## Electron affinity across sheets that contain sulfur: looking for a match to the target

The goal here is to find, among 14 sheets that contain sulfur, one with an electron affinity of 5.28 eV, within 0.05 eV. Candidates were calculated one after another with LDA in Quantum ESPRESSO 7.5.

Previous calculations already provide the band gap for all candidates. They are collected in the table.

| candidate | form | band gap (eV) |
|---|---|---|
| GaInSeS | single layer | 1.329 |
| In4Te2SeS | single layer | 1.442 |
| SiS2 | 2 layers | 1.229 |
| ZrSeS | 4 layers | 0.322 |
| Hf2Se3S | single layer | 0.368 |
| ZrS3 | single layer | 0.898 |
| SnS | single layer | 1.079 |
| HfS2 | turned 180°, S over S | 0.858 |
| FePS4 | single layer | 0.327 |
| WMoS4 | single layer | 1.854 |
| TaReS4 | single layer | 1.404 |
| ZrS2 | 2 layers | 0.849 |
| MoS2 | 4 layers | 0.862 |
| Zr2Se3S | single layer | 0.297 |

Among sheets that contain sulfur, a larger band gap has mostly gone with a smaller electron affinity in earlier results, and the search uses this.

First in line is MoS2. Its electron affinity is 4.60 eV.

That is too low, so a crystal with a smaller band gap comes next: Zr2Se3S, with a band gap of 0.297 eV. It gives 5.50 eV.

A straight-line estimate through the last two results lands at a band gap of about 0.435 eV. Since Hf2Se3S, at 0.368 eV, is closest among the rest, it was run next and gave 5.31 eV.

That settles it. This crystal is the one looked for, after three runs in total.